Candidates for a given ionisation energy from single layers

Among 11 single layers, which one has an ionisation energy of 6.80 eV? The tolerance is 0.10 eV. Candidates are calculated one after another with r2SCAN+rVV10 in VASP. The geometries used here come from an earlier relaxation with r2SCAN.

For each candidate, the band gap is already available from earlier calculations. These values are collected in the following table.

```
candidate   band gap (eV)
TiSnS4                0.4
Zr2SeS3               1.2
PbI2                  2.9
W2SeS3                1.8
ZrSe2                 0.9
CdMoSO6               3.3
CdMoSeO6              3.7
VCl3                  0.5
ZrHfTeSe2S            0.4
HfPtS4                1.1
CdMoTeO6              3.6
```

Among single layers, a larger band gap mostly goes with a higher ionisation energy. The search uses this rule to choose the next candidate.

First, ZrHfTeSe2S is calculated. The result is 5.35 eV. Too low, so we move to a larger band gap. The candidate is W2SeS3, at 1.8 eV. The calculation yields 5.78 eV. The target is higher than this result. A candidate with a larger band gap is therefore chosen. PbI2, at 2.9 eV, gives 6.70 eV. This matches the target of 6.80 eV within the tolerance. It is the crystal that was sought.